## Matching a wanted maximum zone-centre phonon frequency without LO shift across crystals of space group P3m1 that contain sulfur

Which of 17 crystals of space group P3m1 that contain sulfur reaches a maximum zone-centre phonon frequency without LO shift of 377 cm⁻¹, within 7 cm⁻¹? To answer this, the maximum zone-centre phonon frequency without LO shift is computed with PET-OMat-S+D3(BJ) in UPET for one candidate at a time. Earlier calculations already provide the mean nearest-neighbour distance for every candidate, and these values are collected in the following table.

| candidate | mean nearest-neighbour distance (Å) |
|---|---|
| Mg3HgSeS3 | 2.469 |
| MgZn2Cd3S6 | 2.410 |
| GaIn3Se2S2 | 2.558 |
| Ga8Se5S3 | 2.426 |
| TiSnS4 | 2.497 |
| Al4TeSe2S | 2.472 |
| Hg2SeS | 2.598 |
| In8Se5S3 | 2.616 |
| V2Sn2SeS7 | 2.477 |
| Al3Ga5S8 | 2.332 |
| GeSeS | 2.480 |
| Hf2Sn2SeS7 | 2.572 |
| Mo2Se3S | 2.484 |
| Zr3SnSe7S | 2.675 |
| ZrHf2Se2S4 | 2.573 |
| Ge3SeS5 | 2.434 |
| Al8Se5S3 | 2.402 |

For crystals of space group P3m1 that contain sulfur, a larger mean nearest-neighbour distance has mostly been found together with a lower maximum zone-centre phonon frequency without LO shift in earlier results. The search uses this to decide which candidate to calculate next.

1. For In8Se5S3, the first crystal calculated, the maximum zone-centre phonon frequency without LO shift is 273 cm⁻¹.
2. This is too low, so the next candidate should have a smaller mean nearest-neighbour distance. The choice is Mg3HgSeS3, whose mean nearest-neighbour distance is 2.469 Å, and it gives 376 cm⁻¹.

The result matches the target of 377 cm⁻¹ within the tolerance, so the search stops with this crystal.